At which biaxial strain in the (001) plane does the density of Ni3PdSi2Ge2 (Pm) come to 7.398 g/cm³, within 0.009 g/cm³? I settle this with PBE calculations in VASP. My calculations are restricted to the settings -1, 0, +1 and +2 %, so I cannot evaluate any value in between.

Run 1 is at 0 %. It gives 7.328 g/cm³.

The last run left the value too low. Given that stretching a crystal usually lowers its density, the next setting should be -1 %. With it I get 7.393 g/cm³. This is close enough to 7.398 g/cm³, so no further run is needed.